The question was which of 9 films with (001) faces has an ionisation energy of 4.86 eV, within 0.10 eV. I calculated the ionisation energy one candidate at a time with PBE in VASP. For each candidate, the mean nearest-neighbour distance is known from previous calculations:

```
candidate,crystal structure,film,mean nearest-neighbour distance (Å)
SrZrO3(001),Pnma,8.7 Å,2.132
HfSiO4(001),I4_1/a,10.5 Å,1.742
MgF2(001),rutile,6.2 Å,1.913
NaBiSe2(001),Fd-3m,12.1 Å,2.867
KF(001),rock salt,13.6 Å,2.692
Mg3Si3S2O7(001),–,"7 Å, S at the surface",1.879
TiS2(001),Fd-3m,9.8 Å,2.340
HfTiO4(001),P2_1/c,7.8 Å,1.925
AlN(001),rock salt,10.1 Å,2.023
```

Earlier results for films with (001) faces show that those with a larger mean nearest-neighbour distance mostly have a lower ionisation energy, so I used that to guide the choice. First up was HfSiO4(001), with a result of 7.43 eV. Too high, so I picked KF(001), whose mean nearest-neighbour distance of 2.692 Å is larger. Its result was 5.96 eV. Since the result was too high, I moved to a crystal with a larger mean nearest-neighbour distance, NaBiSe2(001) (2.867 Å), and got 4.93 eV. This one fits, and the search ended after three runs.